**Target Fermi velocity: a search over crystals of space group Cmmm**

Target: a Fermi velocity of 3.7 ×10⁵ m/s, within 0.2 ×10⁵ m/s. Candidates: 12 crystals of space group Cmmm. Each is calculated with WC in FLEUR MaX-R8.1, one at a time. The crystal structures were relaxed beforehand with PBEsol. We already have the mean atomic mass for every candidate, as follows.

| candidate | mean atomic mass (u) |
|---|---|
| AgMo | 102 |
| CoCu3 | 62 |
| NbAg | 100 |
| TaMo3 | 117 |
| AlW | 105 |
| TiW | 116 |
| NbW | 138 |
| MgW | 104 |
| NiCu | 61 |
| VW3 | 151 |
| TiNb | 70 |
| TaNb | 137 |

The choice is guided by earlier results for crystals of space group Cmmm. In these, the Fermi velocity is mostly higher where the mean atomic mass is higher. First candidate: AlW. Result: 7.3 ×10⁵ m/s. The value is above the target, so we pick a lower mean atomic mass. NiCu has 61 u and gives 3.4 ×10⁵ m/s. The linear estimate for the mean atomic mass is about 64 u. CoCu3 comes closest among the remaining candidates, at 62 u. Result: 3.4 ×10⁵ m/s. To bring the value up, a crystal with a higher mean atomic mass is chosen. This is TiNb (70 u), which gives 3.7 ×10⁵ m/s. This meets the target of 3.7 ×10⁵ m/s. The search ends here.